Calculations with PBEsol in GPAW are used to find the biaxial strain in the (001) plane at which the density of K2SnBr6 (Fm-3m) comes to 3.833 g/cm³, allowing a deviation of 0.005 g/cm³. The available settings are restricted to -1.6, -0.8, 0, +0.8 and +1.6 %, and no intermediate values can be computed.

Starting at 0 %, one obtains 3.860 g/cm³. The next run uses +0.8 % and gives 3.833 g/cm³. This setting was chosen because the value so far was too high, and stretching a crystal usually lowers its density. It agrees with the target of 3.833 g/cm³ within the tolerance, which concludes the search.